# The strain along [11-20] under uniaxial stress at which SiGe (P-6m2) attains a given mean nearest-neighbour distance

For SiGe (P-6m2), the aim is a mean nearest-neighbour distance of 2.3921 Å, within 0.0010 Å, by adjusting the strain along [11-20] under uniaxial stress. Each run is calculated with PET-OMat-S in UPET 0.3.1. Runs could be performed at -2, -1, 0, +1 and +2 % and at no other settings.

The first run, at +2 %, gives 2.4012 Å. The result is too high, and because stretching a crystal usually moves its atoms apart, the search moves to +1 %, where the value is 2.4006 Å. The direction was right but the step too small, so 0 % is tried next, giving 2.4000 Å. The step moved toward the target without reaching it. Going further, to -2 %, gives 2.3897 Å. The results at -2 % and 0 % bracket the target. A run at -1 %, between the two, gives 2.3948 Å. The search ends without a match. The settings -2 % and -1 % are neighbours whose results bracket the target of 2.3921 Å, though both miss the tolerance. The closest result is that of -2 %, at 2.3897 Å, and a linear estimate puts the target at about -1.5 %.